The task is to find a crystal with a work function of 2.865 eV, within 0.080 eV, among 9 films with (100) faces. The work function of each candidate is computed separately with PBEsol in VASP.

For each candidate, the mean nearest-neighbour distance from earlier calculations is:

```
candidate        crystal structure   film  mean nearest-neighbour distance (Å)
La2Sb(100)                  I4/mmm  9.1 Å                                 3.22
La2Bi(100)                  I4/mmm  4.6 Å                                 3.26
Au3Bi(100)                    Pmmn  9.1 Å                                 2.81
TaPtSi2(100)                Pmn2_1  3.5 Å                                 2.40
YCuAs2(100)                 P4/nmm  7.7 Å                                 2.53
RuO2(100)                   rutile  8.9 Å                                 1.91
Zr5HfAgAu2(100)               Fmm2  6.9 Å                                 2.83
NbAl3(100)                  I4/mmm  7.7 Å                                 2.68
NiPtSiGe(100)               Pmn2_1  7.0 Å                                 2.33
```

Among films with (100) faces, a larger mean nearest-neighbour distance mostly goes with a smaller work function, according to earlier results. The search uses this rule.

For NbAl3(100), the first candidate, the calculation gives 4.374 eV. The result exceeds the target. We therefore choose La2Bi(100), whose mean nearest-neighbour distance is larger (3.26 Å), and obtain 2.848 eV. This is the required crystal. The search took two runs.